The question is which of 12 antimony-doped crystals reaches a change in volume per atom of 2.295 %, within 0.100 %. We answer it by calculating one candidate after the other with PET-MAD-S 1.6+D3(BJ) in UPET.

The distance to the site's neighbours of each candidate is known from earlier calculations and is listed below.

```
candidate    crystal structure                                                                defect  mean distance to neighbours (Å)
MoTeS                    P-3m1                                            Sb-doped, cell of 24 atoms                             2.76
BiTe                     P-3m1                                            Sb-doped, cell of 36 atoms                             3.12
HfSe2                CdI2 type    Sb-doped, −1% biaxial strain in the (0001) plane, cell of 27 atoms                             2.89
Mo4Te3Se2S3                 Cm                                            Sb-doped, cell of 24 atoms                             2.77
CdHgSeS                    R3m    Sb-doped, −3% biaxial strain in the (0001) plane, cell of 28 atoms                             2.69
Mo2TeSe2S                 P3m1  Sb-doped, +1.6% biaxial strain in the (0001) plane, cell of 24 atoms                             2.78
YScPt2Bi2                P-4m2                                            Sb-doped, cell of 24 atoms                             2.72
MoSeS                    P-6m2                                            Sb-doped, cell of 36 atoms                             2.77
TiS2                 CdI2 type                                            Sb-doped, cell of 27 atoms                             2.84
AlAsSe2S2                  P-4                                            Sb-doped, cell of 24 atoms                             2.43
CoAsS                    P2_13                                            Sb-doped, cell of 24 atoms                             2.42
LiGaPb2O6                P-31m                                            Sb-doped, cell of 30 atoms                             1.99
```

Among antimony-doped crystals, a larger distance to the site's neighbours has mostly gone together with a smaller change in volume per atom in earlier results, and this guides our choice.

Our first candidate, Sb-doped Mo4Te3Se2S3, has a change in volume per atom of 0.096 %. The result is below the target. We therefore try Sb-doped AlAsSe2S2, with a smaller distance to the site's neighbours of 2.43 Å, and obtain 2.269 %. The search is finished, since this crystal comes close enough to 2.295 %. It took two runs.